## ZrHfO4 (Pc): choice of strain along [001] under uniaxial stress for a target effective electron mass

The target is an effective electron mass of 1.701 mₑ for ZrHfO4 (Pc), with a tolerance of 0.020 mₑ. The setting varied is strain along [001] under uniaxial stress. Each run is a PBEsol calculation in VASP. Runs are available only at 0, +0.75, +1.5 and +2.25 %.

At +0.75 %, the first result is 1.458 mₑ.

Too low. A single run cannot show the direction, so +2.25 % is tried next. It gives 1.701 mₑ. The search ends here, after two runs. The result is within the tolerance.